Selection by formation energy from crystals of space group P2 that contain germanium

Candidates are taken from 10 crystals of space group P2 that contain germanium and calculated one by one with VASP 6.6.1 at the PBEsol level, until one has a formation energy within 0.090 eV/atom of -0.491 eV/atom. Mean atomic mass of the candidates, known in advance:

| candidate | mean atomic mass (u) |
|---|---|
| Ti4TaSiGe6 | 69.7 |
| TiSiGeO6 | 27.2 |
| Si2GeSnSe8 | 73.3 |
| SiGeSnPbO8 | 46.2 |
| ZrTiSi2Ge2 | 56.8 |
| ZrSiGeO6 | 32.0 |
| ZrHfGe2O8 | 45.2 |
| ZnAgAuGeTe4 | 119.2 |
| HfGe2SnO8 | 47.5 |
| HfSiGeO6 | 41.7 |

Trend used for selection, valid for crystals of space group P2 that contain germanium: a higher mean atomic mass usually goes with a higher formation energy, according to earlier results.

First calculated: Si2GeSnSe8, with a formation energy of -0.297 eV/atom.

Above target. A candidate with a lower mean atomic mass is taken: Ti4TaSiGe6, mean atomic mass = 69.7 u, giving -0.438 eV/atom.

The result matches -0.491 eV/atom, so this crystal is the one sought. The search ends after two runs.